The aim was to find the biaxial strain in the (0001) plane for which the density of Pt6RhIr (P-6m2) equals 20.3 g/cm³ to within 0.1 g/cm³. To this end, r2SCAN calculations were run with the unnamed code. Runs are available at -3.6, -2.4, -1.2 and 0 % only.

At -2.4 %, a value of 20.7 g/cm³ was obtained in the first run.

A value that is too high has been obtained up to this point. Since stretching a crystal usually lowers its density, the setting 0 % is selected next, and the result is 20.2 g/cm³. The search was concluded at 0 %, where 20.2 g/cm³ meets the target of 20.3 g/cm³. Altogether, two runs were needed.